# Finding the biaxial strain in the (0001) plane that gives MoS2 (R3m) a chosen mean nearest-neighbour distance

Our task concerns MoS2 (R3m). We look for the biaxial strain in the (0001) plane at which its mean nearest-neighbour distance is 2.3803 Å, within 0.0009 Å. The calculations use PBE+D3(BJ) and run in GPAW 26.7.0. Keep in mind that only a few settings are available. They are -3, -2, -1 and 0 %.

First we try 0 %. We obtain 2.3993 Å. The current value is too high. Here the physics helps, since stretching a crystal usually moves its atoms apart. The next setting is therefore -1 %. It gives 2.3927 Å. The last two runs define a straight line. That line hits the target near -2.9 %. We run at -3 %, the nearest setting, and obtain 2.3806 Å. That is what we wanted. The target of 2.3803 Å is reached within the tolerance, and the search ends after three runs.